Using Quantum ESPRESSO 7.5 with PBEsol, I looked for the thickness of a film with (10-10) faces at which the density of states near the Fermi level of Ru (hcp) came to 1.411 states/eV per atom, allowing a deviation of 0.009 states/eV per atom. Only the settings 4.7, 7, 9.3 and 11.7 Å were available for runs, so I could not check anything in between.

My first run was at 11.7 Å. It gave 1.144 states/eV per atom. The result from the first run, made at an end setting, was too low. Because no setting existed past that end, the search could only continue in one direction, and 9.3 Å gave 1.275 states/eV per atom. That moved in the right direction but fell short, so I went further, to 7 Å, which gave 1.413 states/eV per atom. That matched the target of 1.411 states/eV per atom within the tolerance, so I stopped.